Finding the biaxial strain in the (001) plane that gives AlGa2As3 (Imm2) the wanted strain normal to the plane

At which biaxial strain in the (001) plane does the strain normal to the plane of AlGa2As3 (Imm2) reach -0.98 %, within 0.20 %? We answer this with LDA calculations in CP2K. Only -2, -1, +1 and +2 % are available as settings for the runs.

At -1 %, the first calculation yields 0.91 %. So far the result is too high. We know that a crystal that is stretched in a plane usually gets thinner across it, so the next run uses +2 % and gives -1.88 %. From the last two runs, a linear estimate gives about +1.0 %. The nearest setting we can use is +1 %, and it gives -0.93 %. That is close enough to the target of -0.98 %, and the search ends.